# Screening crystals that contain oxygen by density

The task is to find which of 15 crystals that contain oxygen has a density of 3.6 g/cm³, within 0.2 g/cm³. The density is calculated for one candidate at a time, with vdW-DF-C09 in SIESTA.

The table below gives the known mean atomic mass of each candidate.

```
candidate   structure  mean atomic mass (u)
TaNb2AsO10         Pm                    43
Ba2ZrPbO6       Fm-3m                    67
Zn2HgO3            R3                    63
Ba2TaAlO6       Fm-3m                    58
Mg2SiO4        spinel                    20
HfO2         I4_1/amd                    70
ZrGe2SnO8        C222                    40
MgZnO2           Ima2                    30
ZnGe2SnO7          C2                    40
KTaO3             R3m                    54
CaZrSnPbO6      F-43m                    55
GeSnO2           Imma                    56
CuBiO2           Immm                    76
Cu2O            Pn-3m                    48
TaWO4           I-4m2                    71
```

Earlier results for crystals that contain oxygen show a trend. Those with a higher mean atomic mass mostly have a higher density. This guides the choice. The rule applies only to crystals that contain oxygen.

The first candidate is ZnGe2SnO7. Its density comes out at 5.3 g/cm³. This lies above the target. The search moves to a lower mean atomic mass. The candidate is Mg2SiO4 (20 u), and it gives 3.5 g/cm³. This is the crystal sought. The search is complete.